Worked solution: matching the minimum direct gap of MgZn3O4 (P3m1) by choice of biaxial strain in the (11-20) plane

Here I determine the biaxial strain in the (11-20) plane at which MgZn3O4 (P3m1) reaches a minimum direct gap of 3.747 eV, within 0.001 eV, by calculation with PBE0@PBE in GPAW. I took the crystal structures from earlier relaxations with PBEsol. The settings available to me are -2.4, -1.2, 0, +1.2 and +2.4 %, and nothing in between.

At 0 % I obtain 3.744 eV. The result falls short of the target. I do not yet know the direction, so I try −2.4 % next, giving 3.755 eV. I draw a straight line through the last two results. It meets the target near −0.7 %, so I run at −1.2 %, the closest setting, and get 3.751 eV. The target of 3.747 eV lies between the results for −1.2 % and 0 %, which are neighbouring settings, but neither result is within the tolerance. The closest is 0 %, with 3.744 eV. A straight line between the two results reaches the target at about −0.5 %.